Which pressure gives Ti2Sn (P6_3/mmc) a lattice parameter c of 5.5069 Å? A result within 0.0080 Å counts as a hit. Runs are made with PBE in CP2K 2026.2. Only a fixed set of settings is available. These are 0, 2.5, 5, 7.5 and 10 GPa.

The first setting tried is 7.5 GPa. It yields 5.5446 Å. The result so far is too high. We know that pressure usually shortens the lattice parameters. So the next run uses 10 GPa. It gives 5.5114 Å. The result agrees with 5.5069 Å within the tolerance. The search ends after two runs.